# A wanted uniaxial stress for MgZn2BeS4 (R3m), reached by changing the strain along [1-100] under uniaxial stress

At which strain along [1-100] under uniaxial stress does the uniaxial stress of MgZn2BeS4 (R3m) come to -2.1 GPa? The tolerance is 0.2 GPa. Runs are done with PET-MAD-S 1.6 in UPET. The choice is limited to -2.4, -1.2, +1.2 and +2.4 %. Runs at other settings are not possible.

The search starts at +2.4 %, which gives 2.0 GPa. More stretching needs more tensile stress. The value so far is too high. So -1.2 % is tried next. It gives -1.1 GPa. The last two points on a straight line give about -2.4 % for the target. The run goes to -2.4 %, the nearest option, and gives -2.2 GPa. This lies within the tolerance. The search ends.